The task is to find which of 8 crystals of three elements has a volume per atom of 19.34 Å³, within 0.10 Å³. The volume per atom is computed with revPBE in ABINIT, one candidate at a time.

For each candidate the mean atomic mass is known in advance. The values are as follows.

```json
[
  {"candidate": "SiGe5N8", "structure": "F-43m", "mean atomic mass (u)": 36},
  {"candidate": "MgGeN2", "structure": "P3m1", "mean atomic mass (u)": 31},
  {"candidate": "BaTiO3", "structure": "cubic perovskite", "mean atomic mass (u)": 47},
  {"candidate": "Hf5SiN8", "structure": "F-43m", "mean atomic mass (u)": 74},
  {"candidate": "GaAlN2", "structure": "P3m1", "mean atomic mass (u)": 31},
  {"candidate": "AlGaAu", "structure": "half-Heusler", "mean atomic mass (u)": 98},
  {"candidate": "PbZrO3", "structure": "cubic perovskite", "mean atomic mass (u)": 69},
  {"candidate": "ZrCo2Si6", "structure": "P-3m1", "mean atomic mass (u)": 42}
]
```

We rely on a trend seen earlier for crystals of three elements: where the mean atomic mass is higher, the volume per atom is mostly larger as well. This helps decide which candidate comes next. We start with BaTiO3. It gives 13.20 Å³. The result falls short, so we pick AlGaAu, with a higher mean atomic mass of 98 u. Its result is 19.30 Å³. That result is within the tolerance, so this crystal is the one sought.